### Tuning the minimum direct gap of SiGe (wurtzite) by thickness of a hydrogen-capped film with (10-10) faces

This search looks for the thickness of a hydrogen-capped film with (10-10) faces at which SiGe (wurtzite) has a minimum direct gap of 1.336 eV, within 0.020 eV. Each run uses HSE06@PBE in GPAW. The input structures had been relaxed with PBEsol. Runs are available only at 6.8, 10.2, 13.6 and 16.9 Å.

The first run, at 16.9 Å, gives 1.259 eV.

The starting setting was the most extreme one available. Its value fell short of the target. Settings on the far side do not exist, so the search moved the other way. With 13.6 Å, the value is 1.337 eV. The search finished after two runs. The last result is within the tolerance.